The search covers 14 crystals of space group Cmcm, looking for a density of 4.133 g/cm³ give or take 0.300 g/cm³. Each candidate is calculated in turn, with LDA in VASP. The candidates, with their known mean atomic mass:

```
candidate	mean atomic mass (u)
Ge	73
ZrNi	75
SrSi	58
Rb	85
TiSi2	35
SnS	75
CuI	95
YAlSi	48
HfSi2	78
ZrSi2	49
AgBiSCl2	84
YAu	143
BaSi	83
Au	197
```

In earlier results for crystals of space group Cmcm, the density was mostly higher where the mean atomic mass was higher. This rule, limited to crystals of space group Cmcm, informs the selection. For CuI, the first candidate, the density is 6.410 g/cm³. Since the value is too high, Ge is chosen for its lower mean atomic mass of 73 u. Its result is 6.715 g/cm³. Against the rule of thumb, Ge ends up further from the target. Clearly mean atomic mass is not the only factor. The search goes on. Since the value is too high, YAlSi is chosen for its lower mean atomic mass of 48 u. Its result is 4.257 g/cm³. That result meets the target of 4.133 g/cm³, and the search stops after three runs.